## A search over crystals that contain oxygen for a chosen band gap

Here the question is which crystal among 14 crystals that contain oxygen reaches a band gap of 2.3 eV, within 0.2 eV. We calculate the band gap candidate by candidate with LDA in CP2K. Before these calculations, all structures were relaxed with a different method, PBEsol.

We can use the mean atomic mass, which is already known for all candidates, and which the table below lists.

| candidate | structure | mean atomic mass (u) |
|---|---|---|
| ScBO3 | R-3c | 20.75 |
| LaScAl2O6 | Imm2 | 33.38 |
| La2MnO4 | I4/mmm | 56.68 |
| SnO2 | rutile | 50.24 |
| SiBi12O20 | I23 | 86.54 |
| YNiO3 | R-3c | 39.12 |
| ZrTiMn2O6 | R3 | 34.50 |
| GaPO4 | C222_1 | 27.45 |
| AlPO4 | I-4 | 20.33 |
| SnSiO4 | C222_1 | 35.13 |
| NaYSn2O6 | P4/mmm | 44.53 |
| InCuO2 | R-3m | 52.59 |
| PbTiO3 | P4mm | 60.61 |
| AlInO3 | R3 | 37.96 |

For crystals that contain oxygen, earlier results suggest that a higher mean atomic mass mostly goes with a smaller band gap. This trend helps us decide which candidate to try next. The calculation for InCuO2, our first candidate, yields 0.3 eV. Since we are below the target, the next candidate should have a lower mean atomic mass. We choose LaScAl2O6, whose mean atomic mass is 33.38 u, and get 3.7 eV. A straight line through the last two results puts the target at a mean atomic mass of about 41.29 u. Of the candidates left, YNiO3 is closest, at 39.12 u. It gives 0.0 eV. A straight line through the last two results puts the target at a mean atomic mass of about 35.55 u. Nearest remaining: SnSiO4 (35.13 u), which gives 2.9 eV. Since we are above the target, the next candidate should have a higher mean atomic mass. We choose AlInO3, whose mean atomic mass is 37.96 u, and get 2.3 eV. The search among the crystals is complete, since this one meets the target of 2.3 eV.